A minimum direct gap of 2.84 eV is wanted, within 0.09 eV. The candidates are 12 crystals that contain tellurium. Each is calculated in turn, with PBE0@PBE in GPAW. For the structures, an earlier relaxation with PBEsol was used. The table below gives the known mean atomic mass of every candidate.

| candidate | mean atomic mass (u) |
|---|---|
| ZnCdTe2 (R3m) | 108.25 |
| Zn3HgTe2Se2 (Pmm2) | 101.23 |
| KPTeH2O3 (Cm) | 30.96 |
| Na3CaYTe4 (P-43m) | 78.71 |
| ZnHg2Te3 (C2) | 141.56 |
| MgZn2CdTe4 (Cm) | 97.23 |
| NaBiTe2 (R-3m) | 121.79 |
| ZnCd2Te3 (I-4m2) | 112.17 |
| Zn6TeSe3S2 (C2) | 68.41 |
| Zn2CdTe3 (P6_3mc) | 104.33 |
| ZnTe (P6_3mc) | 96.49 |
| LiAlTe2 (I-42d) | 72.28 |

It has been found for crystals that contain tellurium that, where the mean atomic mass is higher, the minimum direct gap is mostly smaller. This guides the search. The first candidate is Na3CaYTe4. Its minimum direct gap comes out as 4.12 eV. Too high a value is found. Next comes NaBiTe2, whose mean atomic mass is higher, at 121.79 u. The result is 2.45 eV. A linear estimate points to a mean atomic mass of about 111.73 u. Among the remaining crystals, ZnCd2Te3 is closest (112.17 u). For it, 2.32 eV is found. The result for ZnCd2Te3 moved away from the target. This goes against the rule of thumb. So the mean atomic mass is not all that counts. The search is continued. As the value falls short of the target, the next candidate is chosen with a lower mean atomic mass. This is ZnTe (96.49 u), which yields 2.96 eV. The last two results are joined by a straight line. It meets the target near a mean atomic mass of 99.43 u. So Zn3HgTe2Se2 is taken, at 101.23 u, and gives 1.91 eV. The result is too low. A lower mean atomic mass is therefore sought. MgZn2CdTe4 is chosen (97.23 u), and it gives 2.78 eV. This crystal meets the requirement. The search is finished after six runs.